Candidates from 12 crystals that contain gadolinium are calculated one by one with PBE in the unnamed code until one has a band gap of 2.892 eV within 0.100 eV.

The mean nearest-neighbour distance of each candidate, known from earlier calculations, is listed below.

| candidate | structure | mean nearest-neighbour distance (Å) |
|---|---|---|
| GdTaO4 | P2/c | 2.00 |
| GdScO3 | Pnma | 2.14 |
| LaGd3S6 | P3m1 | 2.79 |
| GdLuO3 | Pnma | 2.22 |
| GdYBi2 | R-3m | 3.18 |
| LaGdPt2Bi2 | P-4m2 | 2.97 |
| Gd2O3 | P-3m1 | 2.32 |
| GdYAs2 | R-3m | 2.93 |
| EuGdO2 | R3m | 2.30 |
| GdSc2InO6 | P-3m1 | 2.19 |
| KGdIr2Se6 | P4/mmm | 2.66 |
| GdGaO3 | R3c | 2.03 |

Among crystals that contain gadolinium, a larger mean nearest-neighbour distance has mostly gone with a smaller band gap in earlier results. The choice is guided by this.

LaGd3S6 comes first and gives 1.164 eV. A smaller mean nearest-neighbour distance should raise the result, so Gd2O3 (2.32 Å) is calculated next, giving 2.914 eV. The search therefore ends here, with this crystal as the one sought.